Which of 11 crystals that contain cobalt has a longitudinal speed of sound of 4.3 km/s, within 0.1 km/s? To answer this, the longitudinal speed of sound is computed with PET-OMat-S, using UPET, for one candidate at a time. Each candidate's mean atomic mass is known beforehand and appears in the following table.

| candidate | mean atomic mass (u) |
|---|---|
| Co2Cu2Pt (R3m) | 88 |
| Mn2Fe2Co (I4mm) | 56 |
| Mn4Co3Ni (P4/mmm) | 57 |
| CoPdGe2 (Pmn2_1) | 78 |
| MnFeCo (Cmme) | 57 |
| Al6Co3AgPt2 (P-3m1) | 70 |
| TaCoRuMo (Pmmm) | 109 |
| CoAuTe4 (P2_1/c) | 128 |
| Y2CoAg (P4/mmm) | 86 |
| Co2WMoO8 (P2) | 44 |
| TaCo (CsCl type) | 120 |

The choice is guided by earlier results for crystals that contain cobalt, in which a higher mean atomic mass was mostly accompanied by a lower longitudinal speed of sound. Starting with Co2WMoO8, the search obtains a longitudinal speed of sound of 5.8 km/s. Because the last result is too high, the search moves to a crystal with a higher mean atomic mass, namely Co2Cu2Pt (88 u). The result is 4.9 km/s. A straight line fitted to the previous two results reaches the target at a mean atomic mass of about 117 u. Of those not yet calculated, TaCo (120 u) comes nearest and yields 4.4 km/s. This is close enough to the target of 4.3 km/s, and the search among the crystals ends here.